The task is to find the biaxial strain in the (11-20) plane at which MoP (WC type) has a strain normal to the plane of -1.01 %, to within 0.10 %. The calculations use MS1 in VASP 6.6.1. The available settings are -2, -1, +1 and +2 %, and no others can be used for a run.

Our first calculation is at -1 %. It gives 0.82 %. So far the result is too high. We know that a crystal that is stretched in a plane usually gets thinner across it, and this tells us which side to move to. The next setting is +2 %, and it gives -1.43 %. Drawing a straight line through the last two points, we expect the target at about +1.4 %. At +1 %, the nearest setting we can use, the result is -0.74 %. No available setting meets the target. The neighbouring settings +1 % and +2 % bracket -1.01 %, yet neither result is within the tolerance. We keep +1 % as the closest, with -0.74 %, and note that a straight line between the two results crosses -1.01 % at about +1.4 %.